**Setting the volume per atom of SnS2 (Fd-3m) by varying the share of S replaced by Se**

Which share of S replaced by Se gives SnS2 (Fd-3m) a volume per atom of 25.9 Å³, within 0.2 Å³? We address this with HSE06 calculations in the unnamed plane-wave code. Calculations are available only at 0, 25, 62.5, 87.5 and 100 %.

We begin with 100 %, which gives 27.1 Å³.

The opening run, at an extreme setting, returns too high a value. This leaves settings on one side only. With 87.5 %, the result is 26.7 Å³.

A linear estimate from the last two runs points to about 63 %. We run the closest available setting, 62.5 %. This yields 25.8 Å³.

The search is complete after three runs, as this result lies within the tolerance.

The full sequence of runs is summarized below.

| share replaced (%) | volume per atom (Å³) |
|---|---|
| 100 | 27.1 |
| 87.5 | 26.7 |
| 62.5 | 25.8 |